Finding the pressure at which W5Mo3 (P2) reaches a target lattice parameter a

For W5Mo3 (P2), we searched for the pressure yielding a lattice parameter a of 2.739 Å within 0.002 Å, with each run calculated at the r2SCAN level in VASP. Runs can be carried out only at 0, 4, 8, 12 and 16 GPa, with no intermediate settings.

Starting at 4 GPa, we obtain 2.727 Å. So far the value is too low. It is known that pressure usually shortens the lattice parameters, and the search therefore continues with 0 GPa, for which we obtain 2.739 Å. Since this is within the tolerance, the search is complete after two runs.